This entry documents a search for the strain along [010] under uniaxial stress at which Ta2VMoP4 (Pm) attains a volume per atom of 15.14 Å³ (tolerance 0.02 Å³), using PBE in VASP. Results exist for the settings -2, -1, 0, +1 and +2 % only. Intermediate settings were not computed.

At +1 %, the initial calculation yields 15.31 Å³.
As stretching a crystal usually gives it more volume, and the value obtained so far was too high, the search continued with 0 %. The result was 15.23 Å³.
A linear estimate from the last two results places the target near -1.1 %. The closest setting, -1 %, gives 15.14 Å³.
The result is close enough to 15.14 Å³, so no further runs are needed. The search took three runs.